Here 16 crystals that contain arsenic are screened for a mean nearest-neighbour distance of 1.791 Å, with a tolerance of 0.040 Å, by calculating one candidate after the other with SevenNet-0 in SevenNet.

The mean atomic mass is already known for every candidate and is listed below.

```
candidate     structure  mean atomic mass (u)
Hg2AsBr            P3m1                 139.0
AlBAsN             P3m1                  31.7
Al3Ga2As5           R3m                  59.5
Rb4AsF             R-3m                  72.6
NaCdAsO4           Pnma                  39.2
LaAs          NiAs type                 106.9
La2GaNi2As         Imm2                  90.0
In2BAs2P          I-4m2                  70.2
Ga2SbAs            P3m1                  84.0
In3AsPN            Imm2                  77.4
Al3Ga2BiAs4         R3m                  72.9
MgInAsSe            R3m                  73.3
TaOsAs2O8           I-4                  54.1
Sr2Pd4BiAsP2       Amm2                  94.7
Ga7As2P5            R3m                  56.6
CaMgAsBr           Pmm2                  54.8
```

Among crystals that contain arsenic, earlier results indicate that a higher mean atomic mass usually goes with a larger mean nearest-neighbour distance. That trend is used to guide the search.

For the first candidate, In2BAs2P, the calculated mean nearest-neighbour distance is 2.341 Å. That is too high, so the next candidate should have a mean atomic mass that is lower: NaCdAsO4, with 39.2 u. It gives 1.903 Å. As the result lies above the target, the search continues with AlBAsN, where the mean atomic mass is lower at 31.7 u, and obtains 1.784 Å. This is the crystal we were looking for, so the search stops here.